I am looking for a crystal among 11 crystals of space group C2/m whose mean nearest-neighbour distance is 2.56 Å, give or take 0.02 Å. Each candidate is calculated separately with PBE in SIESTA. Known values of the mean atomic mass for all candidates:

| candidate | mean atomic mass (u) |
|---|---|
| ZnSnO2 | 54.02 |
| Na2CO3 | 17.66 |
| Ta3Nb4P7 | 80.81 |
| Ca2ZrPtO6 | 46.25 |
| TaMo5N6 | 62.06 |
| Ti5VC6 | 30.20 |
| CsKCr4As4 | 67.97 |
| ScTaPb2S6 | 83.27 |
| Ta3Al2C5 | 65.69 |
| In3Cu5O4 | 60.52 |
| InAuS2 | 93.98 |

Among crystals of space group C2/m, a higher mean atomic mass has mostly gone with a larger mean nearest-neighbour distance in earlier results, so I chose the next candidate on that basis. The first candidate is Ti5VC6, with a mean nearest-neighbour distance of 2.14 Å. That is too low, so the next candidate should have a higher mean atomic mass. I chose In3Cu5O4, whose mean atomic mass is 60.52 u. It gives 2.01 Å. Contrary to the rule, In3Cu5O4 ends up further from the target. Mean atomic mass does not decide everything, and the search goes on. Since the result is below the target, I picked a crystal with a higher mean atomic mass: InAuS2, at 93.98 u. It gives 2.64 Å. A linear estimate from the last two results points to a mean atomic mass near 89.73 u. The closest remaining crystal is ScTaPb2S6, at 83.27 u, which gives 2.56 Å. This crystal meets the criterion, so I stopped after four runs.